We sought the biaxial strain in the (0001) plane at which the maximum atomic spin moment of VMoSeS3 (P3m1) reaches 0.177 μB, within 0.020 μB, using WC calculations in FLEUR MaX-R8.1. The calculations used structures that had previously been relaxed with PBE+D3(BJ). The calculations are limited to -3.6, -2.4, -1.2 and 0 %.

The starting point was 0 %, which gave 0.458 μB.
Starting at the limit of the range, the first run gave too high a value. The remaining settings all lie on one side of it. Of these, -2.4 % comes next. Its run gives 0.170 μB.
This meets the tolerance. In total, the search required two runs.